Minimum direct gap as a selection criterion for crystals of space group R-3m

This section describes a search among 9 crystals of space group R-3m for one whose minimum direct gap equals 1.188 eV, within 0.200 eV. Each candidate is calculated individually with r2SCAN in VASP 6.6.1. The crystal structures used in these calculations had previously been relaxed with PBE. The mean atomic mass is already known for each candidate and is listed in the following table.

```
candidate  mean atomic mass (u)
RbLaO2                       64
NaYSe2                       67
NaYS2                        44
Ba2HgB2O6                    54
Li4AgCl5                     31
NaYO2                        36
Ag2ICl                       95
LiYF4                        29
Pb5TeS4                     129
```

In earlier results for crystals of space group R-3m, those with a higher mean atomic mass have mostly shown a smaller minimum direct gap. The search makes use of this relation when selecting candidates.

For Ba2HgB2O6, the first crystal considered, the calculation gives 1.949 eV. Being above the target, this result points to a crystal with a higher mean atomic mass. NaYSe2, whose mean atomic mass is 67 u, gives 3.242 eV. Against the expected trend, NaYSe2 lies further from the target than before. The mean atomic mass evidently does not determine the result alone, and the search proceeds. Being above the target, this result points to a crystal with a higher mean atomic mass. Ag2ICl, whose mean atomic mass is 95 u, gives 1.153 eV. This crystal meets the criterion, and no further candidates need to be examined.